# Matching a required electron affinity among films with (10-10) faces

Calculations with LAK in VASP, made for one candidate at a time, are to find which of 14 films with (10-10) faces has an electron affinity of 3.58 eV, within 0.06 eV. The crystal structures had been relaxed beforehand with PBEsol.

From earlier calculations, the band gaps of the candidates are as follows.

<table>
<tr><th>candidate</th><th>crystal structure</th><th>film</th><th>band gap (eV)</th></tr>
<tr><td>AlSb(10-10)</td><td>wurtzite</td><td>15.0 Å</td><td>1.34</td></tr>
<tr><td>Li2ZrF6(10-10)</td><td>P-31m</td><td>12.9 Å</td><td>7.49</td></tr>
<tr><td>InAs(10-10)</td><td>wurtzite</td><td>14.9 Å</td><td>0.99</td></tr>
<tr><td>AlN(10-10)</td><td>wurtzite</td><td>10.8 Å</td><td>3.12</td></tr>
<tr><td>Ge(10-10)</td><td>P6_3/mmc</td><td>13.8 Å, H-capped</td><td>1.01</td></tr>
<tr><td>Sc2GaN3(10-10)</td><td>P-3m1</td><td>10.8 Å</td><td>1.35</td></tr>
<tr><td>BaP2C(10-10)</td><td>R-3m</td><td>9.0 Å</td><td>1.06</td></tr>
<tr><td>SiO2(10-10)</td><td>P3_121</td><td>10.0 Å</td><td>4.52</td></tr>
<tr><td>Sn3Se2S(10-10)</td><td>P-3m1</td><td>3.6 Å</td><td>0.24</td></tr>
<tr><td>ZnSe(10-10)</td><td>wurtzite</td><td>13.8 Å</td><td>2.51</td></tr>
<tr><td>MgTe(10-10)</td><td>P6_3mc</td><td>3.9 Å</td><td>3.36</td></tr>
<tr><td>PbSnS2(10-10)</td><td>R-3m</td><td>5.9 Å</td><td>0.64</td></tr>
<tr><td>Sn3Te2Se(10-10)</td><td>P-3m1</td><td>15.1 Å</td><td>0.21</td></tr>
<tr><td>AlP(10-10)</td><td>wurtzite</td><td>10.0 Å</td><td>2.44</td></tr>
</table>

Earlier results for films with (10-10) faces show that those with a larger band gap mostly have a smaller electron affinity. This relation guides the choice among the candidates.

Sc2GaN3(10-10) is taken first, with a result of 3.12 eV.

The result is too low. The next candidate therefore has a smaller band gap: Sn3Te2Se(10-10), at 0.21 eV, which gives 3.87 eV.

The last two results, joined by a straight line, point to a band gap of about 0.65 eV. The next candidate is PbSnS2(10-10), whose band gap of 0.64 eV comes closest, and it gives 3.83 eV.

The value exceeds the target, so the search moves to a larger band gap, taking AlSb(10-10) (1.34 eV). Its result is 3.63 eV.

The result agrees with 3.58 eV within the tolerance, which identifies this crystal as the one sought.